Finding the strain along [100] under uniaxial stress that gives Y6ScInN8 (C2/m) the wanted minimum direct gap

Calculations with VASP at the SCAN level are employed to determine the strain along [100] under uniaxial stress at which the minimum direct gap of Y6ScInN8 (C2/m) equals 1.05 eV within 0.01 eV. Structural relaxation preceded the calculations and was performed with r2SCAN. It should be kept in mind that the available settings are limited to 0, +1.5, +3 and +4.5 %.

The search begins at +1.5 %, where the result is 1.08 eV.

Being too high, the value calls for a second run to find the direction, and at 0 % this yields 1.11 eV.

A linear estimate based on the two latest runs gives roughly +3.0 %, and the calculation at the closest available setting, +3 %, returns 1.05 eV.

As this result falls within the tolerance around the target of 1.05 eV, the search stopped at this point.